Our target is a pressure of -2.0 GPa for CuI (rock salt), within 0.3 GPa, and the setting to vary is the volume per atom. Each run is a PBE calculation in the unnamed plane-wave code. Any answer has to come from a short list, since runs are available at 22.038, 22.507, 22.977, 23.298, 24.384 and 24.852 Å³ and nowhere in between.

The opening run is made at 22.038 Å³ and returns 3.7 GPa. Because a smaller volume means a higher pressure, a value that is too high points towards 22.977 Å³. Running that setting yields 1.4 GPa. If the last two results are joined by a straight line, the target lies at about 24.37 Å³. The nearest setting available, 24.384 Å³, gives -1.3 GPa. A straight line through the last two runs reaches the target at about 24.75 Å³. The nearest available setting is 24.852 Å³, which gives -2.0 GPa. That lies within the tolerance, and no further runs are needed.